# Screening films that contain iron by net spin moment per atom

Which of 14 films that contain iron has a net spin moment per atom of 0.60 μB, within 0.06 μB? We calculate the net spin moment per atom with PBEsol in VASP, one candidate at a time. The table below collects the density of states near the Fermi level of the candidates, taken from earlier calculations.

<table>
<tr><th>candidate</th><th>crystal structure</th><th>film</th><th>DOS within 0.2 eV of the Fermi level (states/eV per atom)</th></tr>
<tr><td>Fe2Ni(001)</td><td>Cmcm</td><td>6.8 Å</td><td>1.06</td></tr>
<tr><td>FeCo(111)</td><td>–</td><td>8 Å, Fe at the surface</td><td>1.28</td></tr>
<tr><td>FeMo(010)</td><td>Cmme</td><td>8.3 Å</td><td>0.90</td></tr>
<tr><td>FeCo3(110)</td><td>Pmmm</td><td>8.0 Å</td><td>1.07</td></tr>
<tr><td>FeCoNi2B2(110)</td><td>Fmm2</td><td>3.6 Å</td><td>0.84</td></tr>
<tr><td>Fe5CoNi2(010)</td><td>Cmm2</td><td>5.8 Å</td><td>1.02</td></tr>
<tr><td>FeNi3B2(110)</td><td>Fmm2</td><td>7.2 Å</td><td>0.85</td></tr>
<tr><td>V2FeRu(110)</td><td>P4/mmm</td><td>4.1 Å</td><td>0.89</td></tr>
<tr><td>Mn3Fe2S5(001)</td><td>–</td><td>12 Å, Fe at the surface</td><td>0.93</td></tr>
<tr><td>AlFe2Ni3(110)</td><td>–</td><td>10 Å, Al at the surface</td><td>0.69</td></tr>
<tr><td>FeNiPt2(110)</td><td>Pmmm</td><td>8.6 Å</td><td>1.11</td></tr>
<tr><td>Fe2CoPt(110)</td><td>Pmmm</td><td>4.2 Å</td><td>0.95</td></tr>
<tr><td>Fe2CoNi3B3(010)</td><td>–</td><td>8 Å, Co at the surface</td><td>0.83</td></tr>
<tr><td>Fe2CoNi(001)</td><td>Cmcm</td><td>4.0 Å</td><td>0.84</td></tr>
</table>

Earlier results for films that contain iron show that those with a higher density of states near the Fermi level mostly have a larger net spin moment per atom. We use this to guide the choice of the next candidate.

1. For Fe2Ni(001), the first candidate, the calculated net spin moment per atom is 2.03 μB.
2. Since the result is above the target, we look for a lower density of states near the Fermi level. Fe2CoNi3B3(010), at 0.83 states/eV per atom, gives 0.63 μB.

This result meets the tolerance, so this crystal is the one we wanted.